At which biaxial strain in the (001) plane does FeNiB2 (Pmc2_1) reach a volume per atom of 7.83 Å³, within 0.01 Å³? This is answered with PET-MAD-S 1.6 calculations in UPET. Only the settings 0, +0.75, +1.5 and +2.25 % are available for calculation.

At +1.5 %, the first run yields 7.87 Å³.

The last result was too high. The relevant physical fact is that stretching a crystal usually gives it more volume. Accordingly, 0 % was chosen next. This run gave 7.75 Å³.

The last two runs, joined by a straight line, point to about +1.00 %. The closest available setting, +0.75 %, gives 7.81 Å³.

The search stops at the neighbouring settings +0.75 % and +1.5 %. The target of 7.83 Å³ lies between the two results. Neither of them is within the tolerance. We report +0.75 % as the closest, with 7.81 Å³. A straight-line estimate between the two gives about +1.00 %.